Determination of the biaxial strain in the (0001) plane that gives GaInSe2 (R3m) a prescribed volume per atom

For GaInSe2 (R3m), the biaxial strain in the (0001) plane is sought at which the volume per atom equals 27.07 Å³, within 0.05 Å³. Calculations with PET-MAD-S 1.6+D3(BJ), carried out in UPET, provide the answer. It should be understood that results can be obtained solely at -1, 0, +1 and +2 %.

The first run, at 0 %, gives 26.71 Å³. The next run uses +1 % and gives 27.09 Å³. This setting was chosen because the value so far was too low, and stretching a crystal usually gives it more volume. This value lies within the tolerance, so no further runs are needed.